### Which strain along [110] under uniaxial stress gives Ba2Mn3As2O2 (I-4m2) the wanted maximum atomic spin moment

For Ba2Mn3As2O2 (I-4m2), the strain along [110] under uniaxial stress is sought that brings the maximum atomic spin moment to 3.74 μB, within 0.02 μB, using PBEsol calculations in VASP. Calculations are available only at -3, -2, -1 and 0 %.

A first calculation at -3 % returns 3.48 μB. An extreme setting was tried first and returned a value below the target. The search continues on the one side left, with -2 %, which gives 3.68 μB.

Still short of the target after a step in the right direction. Going on to 0 % gives 3.88 μB. Drawing a straight line through the last two points puts the target near -1.4 %. At -1 %, the nearest available setting, the value is 3.78 μB. The settings -2 % and -1 % are neighbours, and the target of 3.74 μB falls between their results. Neither is within tolerance. The best available is -1 %, with 3.78 μB. Interpolation between the two suggests about -1.4 %.

The runs, in the order performed, are as follows.

| strain (%) | max. spin moment of an atom (μB) |
|---|---|
| -3 | 3.48 |
| -2 | 3.68 |
| 0 | 3.88 |
| -1 | 3.78 |